To find the thickness of a film with (100) faces that gives Al4GaP5 (I-4) a mean nearest-neighbour distance of 2.344 Å (within 0.003 Å), we ran a series of PET-OMat-S calculations in UPET 0.3.1. For this question, the choice is limited to 4.3, 8.6, 13 and 17.3 Å, since those are the only settings at which runs are possible.

Run 1 is at 8.6 Å and yields 2.332 Å.

That is too low, and a single run does not tell us which way to move. A second run at 13 Å gives 2.342 Å. This falls inside the tolerance, so no further runs are needed. In total the search took two runs.